At which biaxial strain in the (11-20) plane does the in-plane stress of SiC (wurtzite) reach 5.0 GPa, to within 1.0 GPa? Calculations with PBEsol in VASP answer the question. The available runs cover -2, -1, +1 and +2 % and nothing in between.

A first run at -1 % returns -5.7 GPa. The value so far is too low. Since more stretching needs more tensile stress, the next setting to try is +1 %, which gives 5.4 GPa. The value meets the target of 5.0 GPa within the tolerance. The search is complete after two runs.